### Tuning the lattice parameter a of Sn2Se3S (P2/m) by share of Se replaced by Te

The workflow varies the share of Se replaced by Te for Sn2Se3S (P2/m). It stops when the calculated lattice parameter a is within 0.03 Å of 7.00 Å. All runs use PBE+D3(BJ) in VASP 6.6.1. Runs are possible only at the following settings: 0, 16.7, 66.7, 83.3 and 100 %.

The starting setting is 16.7 %. The calculated value there is 6.64 Å.

The first value falls short of the target. To find the direction, a second run is made at 66.7 %. Its result is 6.83 Å.

More change in the same direction is needed. The next run uses 100 %. It yields 7.12 Å.

Fitting a straight line to the last two runs gives an estimate of 86 %. The run is made at 83.3 %, the nearest available setting. The result is 7.01 Å.

The target of 7.00 Å is reached within the tolerance. The search stops after four runs.